Search for the biaxial strain in the (0001) plane at which Zn3AlInO6 (R3m) reaches a target strain normal to the plane

This section describes a search for the biaxial strain in the (0001) plane that brings the strain normal to the plane of Zn3AlInO6 (R3m) to -0.4 %, with a tolerance of 0.1 %. All runs use r2SCAN in VASP. The available settings are limited to -1, -0.5, +0.5 and +1 %, and no runs are possible at other values.

The search is started at +1 %, where -0.8 % is found. Because a crystal that is stretched in a plane usually gets thinner across it and the current value is too low, +0.5 % is chosen for the next run. It yields -0.4 %. Since -0.4 %, obtained at +0.5 %, is within the accepted tolerance, +0.5 % is taken as the result of the search.